# Search among crystals that contain zinc for a given effective electron mass

Sought among 12 crystals that contain zinc: an effective electron mass of 0.303 mₑ, within 0.020 mₑ. Candidates are calculated one at a time with LDA in GPAW 26.7.0. Crystal structures relaxed with PBEsol before these calculations.

Each candidate's band gap is already known from earlier calculations:

| candidate | structure | band gap (eV) |
|---|---|---|
| SrZnF4 | P4/mmm | 3.81 |
| Mg2ZnCdTe4 | Pm | 1.12 |
| MgZn3Cd2O6 | R3 | 0.62 |
| Zn2CdSn3O6 | Cm | 1.12 |
| TiZnO3 | C2/m | 3.02 |
| ZnF2 | P3_121 | 3.58 |
| Li4MgZnSiGeO8 | Pm | 3.75 |
| MgZnCdTe3 | P6_3mc | 0.86 |
| Mg2ZnCdTe4 | Cm | 1.27 |
| ZnSnO3 | R32 | 1.10 |
| ZnSiO3 | R-3c | 2.46 |
| ZnBeGaCuS4 | I-4 | 1.86 |

Among crystals that contain zinc, those with a larger band gap have mostly had a larger effective electron mass in earlier results, which guides the search.

Candidate 1 is MgZnCdTe3, with an effective electron mass of 0.086 mₑ. Below the target, so a larger band gap is tried next. ZnBeGaCuS4, at 1.86 eV, gives 0.207 mₑ. A straight line through the last two results puts the target at a band gap of about 2.65 eV. Nearest among those left is ZnSiO3 (2.46 eV), giving 0.312 mₑ. Close enough to 0.303 mₑ, so this is the crystal sought.